Finding the biaxial strain in the (0001) plane that gives NbN (NiAs type) the wanted product of resistivity and mean free path

This page tracks a search: what biaxial strain in the (0001) plane brings the product of resistivity and mean free path of NbN (NiAs type) to 22.741 ×10⁻¹⁶ Ω m², to within 0.300 ×10⁻¹⁶ Ω m²? The calculations use PBEsol in the unnamed plane-wave code. Only -2.4, -1.2, 0, +1.2 and +2.4 % are available as settings for the runs.

We begin with 0 %, which gives 20.703 ×10⁻¹⁶ Ω m². The result falls short, and a single run does not tell us which way to move. A run at -1.2 % gives 21.975 ×10⁻¹⁶ Ω m².

From the last two runs, a linear estimate gives about -1.9 %. The nearest setting we can use is -2.4 %, and it gives 23.397 ×10⁻¹⁶ Ω m². We find no setting that hits 22.741 ×10⁻¹⁶ Ω m². The results for -2.4 % and -1.2 % sit on either side of it, both outside the tolerance. Of the two, -2.4 % is closer, with 23.397 ×10⁻¹⁶ Ω m². A straight line through both results crosses 22.741 ×10⁻¹⁶ Ω m² near -1.8 %.

The table gives the full list of runs in the order in which they were made.

| strain (%) | resistivity × mean free path (×10⁻¹⁶ Ω m²) |
|---|---|
| 0 | 20.703 |
| -1.2 | 21.975 |
| -2.4 | 23.397 |